# Screening of crystals of four elements for minimum direct gap

The search seeks, among 15 crystals of four elements, one with a minimum direct gap of 2.145 eV to within 0.100 eV, calculating each candidate in turn with PBEsol+D3(BJ) in SIESTA 5.4.2. The crystal structures were relaxed beforehand with r2SCAN.

The mean atomic mass of each candidate is already known:

| candidate | structure | mean atomic mass (u) |
|---|---|---|
| AlIn2BN4 | Cm | 40.4 |
| BaCdPF | P4/nmm | 74.9 |
| BaCdAsF | P4/nmm | 85.9 |
| AlIn2BP4 | Cm | 48.9 |
| MgZnCd2O4 | Cmc2_1 | 47.3 |
| Al3Ga3In2N8 | Pm | 39.5 |
| Ba3BPO7 | P6_3mc | 47.1 |
| Al2Ga4As3P3 | Pm | 54.2 |
| ZnAlInO4 | Imma | 38.7 |
| Al2CuAsSe2 | I-4m2 | 58.4 |
| MgCdHgSe3 | P3m1 | 95.7 |
| AlGaIn6N8 | P3m1 | 56.1 |
| MgGa2SiN4 | I-42m | 31.0 |
| Al4Ga2As3P3 | Pm | 47.1 |
| BaCdSbF | P4/nmm | 97.6 |

In earlier results for crystals of four elements, those with a higher mean atomic mass mostly showed a smaller minimum direct gap. Candidates are chosen with this in mind. Al4Ga2As3P3 is taken first and gives 1.352 eV. Since the value is too low, MgGa2SiN4 follows, with its lower mean atomic mass of 31.0 u. The result is 3.130 eV. From the last two results, a linear estimate gives a mean atomic mass of about 39.9 u. The closest candidate left is Al3Ga3In2N8 (39.5 u), which gives 1.154 eV. The last two results, joined by a straight line, point to a mean atomic mass near 35.2 u. Among those left, ZnAlInO4 at 38.7 u is closest, and it gives 2.189 eV. This meets the target of 2.145 eV within the tolerance, so the crystal is the one looked for.